Which of 8 crystals that contain indium has a minimum optical phonon frequency of 68 cm⁻¹, within 3 cm⁻¹? To answer this, we calculated the minimum optical phonon frequency of the candidates one at a time, with PBE in VASP 6.6.1. For each of the candidates, the bulk modulus is available from previous calculations, as shown below.

| candidate | structure | bulk modulus (GPa) |
|---|---|---|
| Mg3ZnIn2 | P-62m | 40.2 |
| In3BrCl2 | P-6m2 | 17.4 |
| ScInPN | P3m1 | 86.6 |
| Sc2AlInN4 | P3m1 | 143.7 |
| AlIn3Sb3As | R3m | 41.9 |
| Sc2AlInO6 | R3 | 173.9 |
| AlIn2N3 | P-3m1 | 184.1 |
| ScInO3 | P6_3/mmc | 151.6 |

Since earlier work on crystals that contain indium found that a higher bulk modulus usually accompanies a higher minimum optical phonon frequency, the candidates were chosen with this in mind.

Our starting point was AlIn2N3, for which the calculation gave 108 cm⁻¹.

The result was too high. We therefore chose a candidate with a lower bulk modulus, Sc2AlInN4 with 143.7 GPa, and obtained 84 cm⁻¹.

With the value above the target, we moved to ScInPN, whose bulk modulus of 86.6 GPa is lower, and found 92 cm⁻¹.

Against our expectation, ScInPN took us further from the target, which shows that the bulk modulus is not the only factor involved. The search went on nonetheless. Since the value lay above the target, the next candidate was Mg3ZnIn2, which has a lower bulk modulus of 40.2 GPa, and its calculation returned 68 cm⁻¹.

This is the crystal that was sought, so the search ended here after four runs.